This section follows a search for the biaxial strain in the (010) plane at which the volume per atom of Si2GeO6 (C222) equals 14.6 Å³ within 0.1 Å³, using rigid-ion Morse in LAMMPS 22 Jul 2025. It is worth keeping in mind that the runs are limited to a fixed set of settings, namely -2, -1, 0, +1 and +2 %.

The first run, at 0 %, gives 14.9 Å³. Our current result is too high. We know from physics that stretching a crystal usually gives it more volume. This points to −1 % as the next setting, and the calculation gives 14.8 Å³. A straight line through the last two runs reaches the target at about −3.0 %. The nearest setting available is −2 %, which gives 14.6 Å³. Since this lies within the tolerance, no further runs are needed. In total the search took three runs.